Question: which of 10 crystals of space group I4/mcm has a mean nearest-neighbour distance of 3.015 Å, within 0.050 Å? The mean nearest-neighbour distance is calculated for one candidate at a time with SevenNet-l3i5 in SevenNet.

The table gives the known mean atomic mass of each candidate.

```
candidate  mean atomic mass (u)
WP2                          82
SrRuO3                       47
CaTiO3                       27
CuBi2                       161
KO3                          22
HgPb2                       205
NaO3                         18
Na2Au                        81
RbO3                         33
InRuSn4                     115
```

The choice of candidate relies on earlier results for crystals of space group I4/mcm, in which a higher mean atomic mass mostly came with a larger mean nearest-neighbour distance.

Starting with InRuSn4, the mean nearest-neighbour distance comes out as 2.909 Å.

Since the value is below the target, CuBi2 follows, with its higher mean atomic mass of 161 u. It gives 2.984 Å.

This crystal is the one sought. Search complete.